This search looks among 10 crystals of space group Cmmm for a net spin moment per atom of 0.308 μB within 0.070 μB. Each candidate is calculated in turn with LDA in VASP 6.6.1.

Each candidate's density of states near the Fermi level, taken from earlier calculations, appears in the following table.

```json
[
  {"candidate": "Mn2FePd3", "DOS within 0.2 eV of the Fermi level (states/eV per atom)": 1.15},
  {"candidate": "CoRh", "DOS within 0.2 eV of the Fermi level (states/eV per atom)": 2.00},
  {"candidate": "MnMoO4", "DOS within 0.2 eV of the Fermi level (states/eV per atom)": 0.50},
  {"candidate": "FeCo", "DOS within 0.2 eV of the Fermi level (states/eV per atom)": 1.22},
  {"candidate": "CoNi2Cu", "DOS within 0.2 eV of the Fermi level (states/eV per atom)": 1.28},
  {"candidate": "VMnO4", "DOS within 0.2 eV of the Fermi level (states/eV per atom)": 0.52},
  {"candidate": "Fe3Co", "DOS within 0.2 eV of the Fermi level (states/eV per atom)": 1.35},
  {"candidate": "Fe2Co", "DOS within 0.2 eV of the Fermi level (states/eV per atom)": 0.83},
  {"candidate": "NbVO4", "DOS within 0.2 eV of the Fermi level (states/eV per atom)": 0.60},
  {"candidate": "Cr4CN3", "DOS within 0.2 eV of the Fermi level (states/eV per atom)": 0.91}
]
```

Among crystals of space group Cmmm, a higher density of states near the Fermi level has mostly gone with a larger net spin moment per atom in earlier results, and the choice here follows this.

1. For the first candidate, VMnO4, the net spin moment per atom comes out at 0.453 μB.
2. Since the result is too high, MnMoO4 is chosen next for its lower density of states near the Fermi level of 0.50 states/eV per atom, and it gives 0.372 μB.

Here the result is within the tolerance around the target 0.308 μB, so this is the crystal sought.